Among 13 crystals that contain gallium, the question is which has an effective hole mass of 0.665 mₑ, within 0.030 mₑ. To answer it, candidates are calculated in turn with LDA in CP2K. The following table collects the band gap of the candidates from earlier calculations.

| candidate | structure | band gap (eV) |
|---|---|---|
| GaInSeS | P6_3mc | 0.74 |
| Ga4Se3S | Cm | 0.90 |
| GaBN2 | R3m | 2.84 |
| Al2GaSb2P | Cm | 0.72 |
| Ga3AsP2 | P3m1 | 1.15 |
| GaBS2 | P-6m2 | 1.16 |
| Al3Ga5As5P3 | P3m1 | 0.85 |
| Y2Al2GaN5 | R3m | 1.87 |
| Ga3AlAs4 | Cm | 0.63 |
| Ga8Se7S | Pm | 0.80 |
| AlGa2As2P | P3m1 | 1.05 |
| YAl2GaN4 | P3m1 | 1.99 |
| GaCuO2 | R-3m | 0.91 |

Within crystals that contain gallium, the effective hole mass has mostly been larger where the band gap is larger, according to earlier results. This rule, limited to crystals that contain gallium, steers the choice of candidates. We begin with Ga3AsP2. Its effective hole mass comes out as 0.157 mₑ. The value is too low. A larger band gap should help, so Y2Al2GaN5 (1.87 eV) is next. Its result is 1.851 mₑ. Joining the last two results by a straight line, the target falls at a band gap of roughly 1.37 eV. Among those left, GaBS2 with 1.16 eV is nearest, and its result is 0.681 mₑ. With this result the search is complete, and this is the crystal that was looked for.